My goal was to find, among 14 films with (111) faces that contain chlorine, one whose minimum direct gap comes to 2.267 eV within 0.200 eV. I ran PBEsol calculations in GPAW for one candidate at a time. The table below lists the mean nearest-neighbour distance of each candidate, which I took from earlier calculations.

```
candidate,crystal structure,film,mean nearest-neighbour distance (Å)
Si4Cl(111),–,"13 Å, H-capped, Cl at the surface",2.24
Cs2TiCl6(111),Fm-3m,17.6 Å,2.61
Cs2HfCl6(111),Fm-3m,5.9 Å,2.69
CaICl(111),–,"8 Å, I at the surface",2.97
Ge4Cl(111),–,"13 Å, H-capped, Cl at the surface",2.34
Sr3Cl2F4(111),–,"10 Å, Cl at the surface",2.57
CaClF(111),–,"8 Å, F at the surface",2.78
Cs2GeCl6(111),Fm-3m,11.8 Å,2.59
Rb2PdCl6(111),Fm-3m,17.1 Å,2.57
Si3Cl(111),–,"9 Å, H-capped, Cl at the surface",2.21
Cs2TeCl6(111),Fm-3m,18.1 Å,2.78
Rb2SnCl6(111),Fm-3m,5.8 Å,2.65
SrCl2(111),fluorite,4.0 Å,3.02
CaBrCl(111),–,"8 Å, Br at the surface",2.90
```

From what we already know about films with (111) faces that contain chlorine, a larger minimum direct gap usually comes with a larger mean nearest-neighbour distance. That guided the next pick.

1. I began with Rb2PdCl6(111) and found a minimum direct gap of 1.301 eV.
2. As the last result was too low, the search moved to a larger mean nearest-neighbour distance and took Cs2HfCl6(111) (2.69 Å), giving 4.258 eV.
3. A linear estimate from the two latest results gives a mean nearest-neighbour distance near 2.61 Å. I picked Cs2TiCl6(111), whose mean nearest-neighbour distance of 2.61 Å is closest, and found 2.297 eV.

That makes this the crystal I was after, matching 2.267 eV closely enough.